Searching crystals that contain tin for a given formation energy

Among 9 crystals that contain tin, we seek a formation energy of 0.05 eV/atom, allowing a deviation of 0.01 eV/atom. Calculations with PET-OMat-S in UPET 0.3.1 proceed one candidate at a time. Previous calculations provide the mean nearest-neighbour distance of all candidates, and the following table summarizes them.

| candidate | structure | mean nearest-neighbour distance (Å) |
|---|---|---|
| SnSb2Te4 | I-4m2 | 3.05 |
| Sn5Te4Se | R-3m | 3.15 |
| CdGeSn4Se3S3 | P2/m | 2.86 |
| GeSnSe2 | Cmc2_1 | 2.69 |
| CuAgPdSn | Pm | 2.77 |
| V2GeSnH2 | Pmm2 | 2.11 |
| InSnTe2 | P4/mmm | 3.18 |
| Si2Ge7Sn | R3m | 2.48 |
| Ni2Cu3Au4Sn3 | P3m1 | 2.62 |

The choice of the next candidate follows a trend seen in earlier results for crystals that contain tin: a larger mean nearest-neighbour distance mostly comes with a lower formation energy. We take GeSnSe2 first and obtain a formation energy of −0.32 eV/atom. Since the result falls short of the target, the next candidate has a smaller mean nearest-neighbour distance. We take Si2Ge7Sn (2.48 Å) and find 0.05 eV/atom. The crystal therefore satisfies the condition, and the search stops here.